**Which of the films with (001) faces reaches the wanted ionisation energy**

This section describes a search among 14 films with (001) faces for an ionisation energy of 5.4 eV, within a tolerance of 0.1 eV. Each candidate was calculated in turn with PBEsol as implemented in VASP 6.6.1.

From earlier calculations, the band gap of each candidate is known. We list these values here.

| candidate | crystal structure | film | band gap (eV) |
|---|---|---|---|
| RbF(001) | rock salt | 14.0 Å | 5.0 |
| BaZrS3(001) | Pnma | 6.9 Å | 1.6 |
| HfSnO4(001) | P2_1/c | 5.3 Å | 2.5 |
| MgNb2O5(001) | Cmcm | 4.9 Å | 1.3 |
| MgWO4(001) | P2/c | 4.9 Å | 4.4 |
| Na2SO4(001) | Fddd | 12.3 Å | 4.9 |
| LiInSi2O6(001) | C2/c | 10.1 Å | 1.6 |
| BiAsO4(001) | I4_1/a | 5.8 Å | 2.7 |
| TiO2(001) | rutile | 4.4 Å | 1.4 |
| BaCuO2(001) | Cmcm | 8.0 Å | 0.6 |
| RbCl(001) | rock salt | 16.3 Å | 4.8 |
| GaN(001) | rock salt | 8.4 Å | 0.3 |
| HfPbO3(001) | Pnma | 11.6 Å | 2.1 |
| CdSb(001) | Pbca | 4.3 Å | 0.9 |

Earlier results for films with (001) faces show that those with a larger band gap mostly have a higher ionisation energy. We use this to guide the choice of candidates.

We started with LiInSi2O6(001), which gives 6.1 eV. Too high a value calls for a smaller band gap. The next candidate is BaCuO2(001), at 0.6 eV, and it gives 3.7 eV. A straight line through the last two results puts the target at a band gap of about 1.3 eV. Of the candidates left, MgNb2O5(001) comes nearest (1.3 eV), and it gives 5.1 eV. This is below the target, so we turned to TiO2(001), whose band gap of 1.4 eV is larger. Its result is 5.4 eV. The search is complete: this is the crystal being looked for.